The question is which biaxial strain in the (001) plane brings the density of W2MoO9 (Cmmm) to 5.347 g/cm³, within 0.020 g/cm³. Calculations with PBE in VASP answer it. The set of possible settings is limited to 0, +1.2, +2.4 and +3.6 %.

Run one is at +3.6 %. It gives 5.127 g/cm³. The value so far is too low. It is known that stretching a crystal usually lowers its density. This points to +1.2 %. The run there gave 5.358 g/cm³. The search is done. The setting +1.2 % gives 5.358 g/cm³, which meets the target.